# Screening crystals of space group I4/mmm that contain aluminium by density

The task: find, among 12 crystals of space group I4/mmm that contain aluminium, a crystal whose density equals 3.55 g/cm³ to within 0.10 g/cm³. LDA calculations in Quantum ESPRESSO handle one candidate at a time.

For each candidate, the mean atomic mass is already known:

| candidate | mean atomic mass (u) |
|---|---|
| TaAl3 | 65.5 |
| AlIn3 | 92.9 |
| VAl3 | 33.0 |
| ZrMn4Al8 | 40.5 |
| CsZn2Al2 | 63.5 |
| NaZn2Al2 | 41.5 |
| TaAl2 | 78.3 |
| RbZn2Al2 | 54.0 |
| KZn2Al2 | 44.8 |
| Al3In | 48.9 |
| V2Al | 43.0 |
| TiAl3 | 32.2 |

Earlier results on crystals of space group I4/mmm that contain aluminium guide the search. In that group, crystals whose mean atomic mass is higher mostly have a higher density. A first calculation for RbZn2Al2 yields 4.15 g/cm³. Since the value is too high, we choose Al3In, with a lower mean atomic mass of 48.9 u, and obtain 4.47 g/cm³. Contrary to the rule, Al3In lands further from the target, so other factors besides the mean atomic mass matter. We continue. We need a lower mean atomic mass and take ZrMn4Al8, with 40.5 u. It returns 4.99 g/cm³. ZrMn4Al8 goes against the rule of thumb and moves away from the target. The mean atomic mass alone does not decide, and we go on. We need a lower mean atomic mass and take TiAl3, with 32.2 u. It returns 3.53 g/cm³. That matches the target 3.55 g/cm³ within the tolerance, and the search stops at this crystal after four runs.